**Searching among crystals of two elements for a given density**

Which of the 9 crystals of two elements has a density of 20.11 g/cm³, within 0.50 g/cm³? We calculate the density of one candidate after another with PBE in the unnamed plane-wave code.

The table below gives the mean atomic mass of each candidate, which is already known.

```
candidate  structure  mean atomic mass (u)
MoP        CsCl type                  63.5
Pt4As          Im-3m                 171.0
ZrSi2             P1                  49.1
Al7Sn          Fm-3m                  38.4
Cd2Se5          R-3m                  88.5
Be2Tl       P4_2/mnm                  74.1
Sr3O2           R-3c                  59.0
AuRe2       P6_3/mmc                 189.8
BP2           I4/mcm                  24.3
```

Since earlier results for crystals of two elements show that a higher mean atomic mass mostly comes with a higher density, we choose the next candidate with this in mind.

Beginning with MoP, we find a density of 7.78 g/cm³. That is too low, so the next candidate should have a higher mean atomic mass: AuRe2, with 189.8 u, which gives 19.92 g/cm³. This is the crystal we were looking for, so the search ends here after two runs.